The task is to find, among 11 crystals that contain hydrogen, one with a formation energy of -0.2823 eV/atom within 0.0500 eV/atom. Candidates are calculated one by one with BLYP in SIESTA 5.4.2. The table gives the volume per atom of the candidates, known from earlier calculations.

```
candidate  structure  volume per atom (Å³)
ZrHfV4H8         I-4                  8.62
ZrHClO          Pmm2                 15.17
ZrV2H4        I4_1/a                  8.72
NiH        rock salt                  6.77
Li2AgH3         C2/m                  9.44
Cs4HI2F         Cmmm                 44.15
HfV2H4        I4_1/a                  8.53
Cs2HI         P4/mbm                 45.53
TiHClO          Pmm2                 13.81
SnHClO          Pmm2                 19.33
HfHClO          Pmm2                 15.41
```

For crystals that contain hydrogen, earlier results link a larger volume per atom to a lower formation energy in most cases. The choice of the next candidate follows this trend.

The calculation for TiHClO comes first and yields -1.4044 eV/atom. Too low, so the search moves to a smaller volume per atom. The choice is HfV2H4, with 8.53 Å³, which gives -0.3121 eV/atom. Its result meets the target of -0.2823 eV/atom within the tolerance, and the search among the crystals ends.